### Searching films with (001) faces for a set ionisation energy

Among 12 films with (001) faces, the aim was an ionisation energy of 7.42 eV to within 0.10 eV. Each candidate was calculated in turn with LDA in SIESTA 5.4.2. Structural relaxation had been done separately, with PBEsol. Each candidate's band gap, taken from earlier calculations, is given in the table.

```
candidate        crystal structure              film  band gap (eV)
MgZnO2(001)               I4_1/amd             4.3 Å           1.52
Ba2ZnO3(001)                  C2/c            18.7 Å           2.51
MgGeO3(001)                   C2/m             6.2 Å           2.81
TaInO4(001)                   P2/c            10.3 Å           2.59
Al2O3(001)                    C2/m            16.4 Å           2.84
Ba2PbO4(001)                I4/mmm             6.6 Å           1.70
AlPO4(001)                    P2_1            13.4 Å           4.58
TiGeO4(001)                 I4_1/a            10.2 Å           2.45
HfPbO3(001)                   Pnma            11.6 Å           2.06
Al2Ga2GeO8(001)               C2/m            22.9 Å           1.37
YNbO4(001)                    P2/c             5.3 Å           4.08
SiGe(001)                     Pmma  11.1 Å, H-capped           1.07
```

The choice was guided by earlier results for films with (001) faces: a larger band gap mostly went with a higher ionisation energy. We started with HfPbO3(001), which gave 5.55 eV. Too low: the next choice was Al2O3(001), whose band gap was larger at 2.84 eV. The result was 6.97 eV. This was too low, so the next candidate had a larger band gap: YNbO4(001), at 4.08 eV. It gave 7.41 eV. This was the crystal the search had been looking for, found after three runs.